For InSe (R3m), we look for the share of In replaced by Al that gives a mean nearest-neighbour distance of 2.474 Å, accepting a deviation of 0.003 Å. The runs are done with VASP at the rev-vdW-DF2 level. In this protocol, the allowed settings are fixed to 0, 25, 50, 75 and 100 %. Intermediate settings cannot be run.

The starting point is 0 %, with a result of 2.673 Å.

The first run used a setting at one end of the available range, and its result came out too high. Only settings on one side are left to try, so the next run uses 25 %. It gives 2.581 Å.

A straight line through the last two runs reaches the target at about 54 %. The nearest available setting is 50 %, which gives 2.492 Å.

Right direction, not far enough. A run at 75 % gives 2.480 Å.

The last change helped but did not go far enough. Going on to 100 % gives 2.467 Å.

Since 75 % and 100 % are adjacent settings and their results lie on opposite sides of the target of 2.474 Å, the search cannot go further. Neither is close enough. Of the two, 75 % comes nearer, giving 2.480 Å. Drawing a straight line between the two results, the target would lie at about 87 %.